# Screening crystals of the Cu3Au type for a target lattice parameter a

Target: a lattice parameter a of 4.6078 Å, within 0.0300 Å, among 12 crystals of the Cu3Au type. Each candidate is calculated with PBE in VASP, one after the other.

The mean atomic mass of each candidate is already known and is listed below.

| candidate | mean atomic mass (u) |
|---|---|
| Y3N | 70 |
| LaHf3 | 169 |
| Hf3O | 138 |
| Hf3Co | 149 |
| BaO3 | 46 |
| Ru3S | 84 |
| Tl3Pd | 180 |
| PdB3 | 35 |
| CaHf3 | 144 |
| TaAg3 | 126 |
| LuBe3 | 51 |
| Mo3As | 91 |

In crystals of the Cu3Au type, the lattice parameter a is mostly larger when the mean atomic mass is higher, as earlier results show. The search uses this trend to pick candidates.

Calculation of Ru3S comes first and gives 3.7984 Å.

Since the value is below the target, a crystal with a higher mean atomic mass is chosen next. This is Tl3Pd, at 180 u, and it gives 4.6571 Å.

Linear estimate from the last two results: a mean atomic mass of about 174 u. Nearest candidate left: LaHf3, with 169 u, giving 4.6351 Å.

The target is met by LaHf3, at 4.6351 Å, after three runs.